A search was made for the biaxial strain in the (001) plane at which the minimum direct gap of K3TeF (Pm-3m) equals 3.11 eV to within 0.02 eV, using HSE06@PBE as implemented in GPAW. The underlying structures are those obtained from an earlier relaxation with PBEsol. Calculations are available only at -2.4, -1.2, 0, +1.2 and +2.4 %, so the search is confined to these settings.

At -1.2 %, the initial run yields 3.44 eV. The result lies above the target. To find out which way to go, a further run at -2.4 % was performed, which gives 3.47 eV. A step in the opposite direction, to 0 %, yields 3.39 eV. A further step in the same direction, to +2.4 %, yields 3.12 eV. This is close enough to the target of 3.11 eV, and the search ended after four runs.